## Screening of crystals of space group Pmm2 that contain germanium for a target longitudinal speed of sound

Which of 12 crystals of space group Pmm2 that contain germanium has a longitudinal speed of sound of 4.827 km/s, to within 0.050 km/s, is determined by calculating one candidate after another with PET-OMat-S in UPET. Values of volume per atom from earlier calculations are given below for all candidates.

```json
[
  {"candidate": "Ge7Pb", "volume per atom (Å³)": 26.151},
  {"candidate": "La2Pt2SiGe", "volume per atom (Å³)": 22.899},
  {"candidate": "NiMoSiGe", "volume per atom (Å³)": 13.540},
  {"candidate": "GeSnPbC", "volume per atom (Å³)": 24.472},
  {"candidate": "CoPtSiGe", "volume per atom (Å³)": 13.897},
  {"candidate": "Ge2SnAs", "volume per atom (Å³)": 22.060},
  {"candidate": "TiWGe2", "volume per atom (Å³)": 15.897},
  {"candidate": "NiPdGe2", "volume per atom (Å³)": 14.728},
  {"candidate": "TiTaSiGe", "volume per atom (Å³)": 16.097},
  {"candidate": "IrMoSiGe", "volume per atom (Å³)": 14.302},
  {"candidate": "CoIrSiGe", "volume per atom (Å³)": 13.399},
  {"candidate": "Zr2PdPtSiGe", "volume per atom (Å³)": 19.365}
]
```

Earlier results for crystals of space group Pmm2 that contain germanium show that those with a larger volume per atom mostly have a lower longitudinal speed of sound. This was used to guide the choice of candidates.

For La2Pt2SiGe, the first candidate, the longitudinal speed of sound is calculated to be 3.727 km/s.

With the result below the target, NiPdGe2 is selected next for its smaller volume per atom of 14.728 Å³. This yields 4.422 km/s.

A crystal with a smaller volume per atom is required because the result lies below the target. CoIrSiGe, with a volume per atom of 13.399 Å³, is calculated next and gives 5.073 km/s.

A straight line through the last two results places the target at a volume per atom of about 13.901 Å³. Of the remaining candidates, CoPtSiGe (13.897 Å³) comes closest and gives 4.831 km/s.

This is within the tolerance of the target, 4.827 km/s, and this crystal is therefore identified as the one sought. The search ended after four runs.